### The density across crystals with the half-Heusler structure: a search for one value

Our goal is a density of 8.553 g/cm³, within 0.100 g/cm³, among 8 crystals with the half-Heusler structure. We compute the density of one candidate after another with LDA in GPAW.

Our starting point is the mean atomic mass of each candidate, listed below.

\begin{tabular}{lr}
\hline
candidate & mean atomic mass (u) \\
\hline
MnNiSb & 78.5 \\
MnPtSb & 123.9 \\
MnPdSb & 94.4 \\
YCdPb & 136.2 \\
ScRhTe & 91.8 \\
LiZnAs & 49.1 \\
PbClF & 87.2 \\
SrClF & 47.4 \\
\hline
\end{tabular}

Among crystals with the half-Heusler structure, a higher mean atomic mass mostly goes with a higher density, according to earlier results. This guides our next pick.

We begin the search with ScRhTe and obtain 7.774 g/cm³. The result falls short, so we pick MnPdSb, whose mean atomic mass is higher at 94.4 u. We obtain 8.488 g/cm³. The result lies within the tolerance of the target, which makes this the crystal we seek.